At which biaxial strain in the (0001) plane does the density of GaBO3 (R-3c) come to 5.117 g/cm³, within 0.020 g/cm³? Calculations with PET-MAD-S 1.6 in UPET answer this. The data set covers -2.4, -1.2, 0, +1.2 and +2.4 % and no intermediate settings.

Starting at 0 % gives a value of 4.969 g/cm³. So far the result is too low, and stretching a crystal usually lowers its density. This points to -2.4 % as the next setting. It gives 5.125 g/cm³. This is within the tolerance, so the search ends here. By interpolation, the setting for exactly 5.117 g/cm³ is about -2.28 %.